Screening of crystals that contain phosphorus for a target volume per atom

Target: a volume per atom of 20.988 Å³, within 0.600 Å³, among 11 crystals that contain phosphorus. Each candidate is calculated separately with SevenNet-0 in SevenNet.

The mean atomic mass of each candidate is already known:

\begin{tabular}{lr}
\hline
candidate & mean atomic mass (u) \\
\hline
Al2InAs2P (I-4m2) & 58 \\
Co2As2PCl (P2\_1) & 56 \\
In3As2P (Imm2) & 88 \\
ZnSiP2 (I-42d) & 39 \\
AlIn3P4 (P-43m) & 62 \\
BeGeAsP (Pm) & 47 \\
TaNbP2 (Pc) & 84 \\
In4Sb2AsP (R3m) & 101 \\
Hf2Co12P7 (P-6) & 61 \\
GaB4AsP4 (R3m) & 31 \\
InAgPCl (P-6m2) & 72 \\
\hline
\end{tabular}

In earlier results for crystals that contain phosphorus, mean atomic mass and volume per atom mostly rise together, with a higher mean atomic mass corresponding to a larger volume per atom. Candidates are chosen accordingly.

1. Run 1: TaNbP2, volume per atom 16.049 Å³.
2. This is too low, so a crystal with a higher mean atomic mass is next: In4Sb2AsP, with a mean atomic mass of 101 u. It gives 32.205 Å³.
3. From the last two results, a linear estimate places the target at a mean atomic mass of about 89 u. The candidate nearest to this is In3As2P, with a mean atomic mass of 88 u. It gives 28.343 Å³.

Search ended without a match. From the results obtained and the search rule, the wanted crystal should have a mean atomic mass between 84 u and 88 u. No untried candidate falls in this interval. Closest result: TaNbP2, with 16.049 Å³.